Which of these 9 germanium-doped crystals reaches a substitution energy of 0.508 eV within 0.100 eV? Running them in turn with PBEsol in the unnamed code. Below is the change in volume per atom for every candidate, taken from earlier calculations.

| candidate | crystal structure | defect | change in volume (%) |
|---|---|---|---|
| Al2Ru | I4/mmm | Ge-doped, cell of 48 atoms | 0.1 |
| AlCuS2 | I-42d | Ge-doped, cell of 32 atoms | 1.2 |
| KInP2S7 | C2 | Ge-doped, cell of 33 atoms | 0.8 |
| B | R-3m | Ge-doped, cell of 48 atoms | 3.1 |
| Cu3AsS4 | I-42m | Ge-doped, cell of 32 atoms | −0.4 |
| Nb2C | CdI2 type | Ge-doped, cell of 27 atoms | 3.6 |
| InP | rock salt | Ge-doped, cell of 32 atoms | 1.0 |
| ZnSiP2 | I-42d | Ge-doped, cell of 32 atoms | 0.6 |
| MoN | P6_3/mmc | Ge-doped, cell of 32 atoms | 1.3 |

Among germanium-doped crystals, earlier results link a larger change in volume per atom to a higher substitution energy in most cases. The choice follows this.

1. Ge-doped B first. Result: 4.263 eV.
2. The value is too high. With a smaller change in volume per atom of 0.6 %, Ge-doped ZnSiP2 is next and gives 0.447 eV.

This is the crystal we were looking for. The search ends.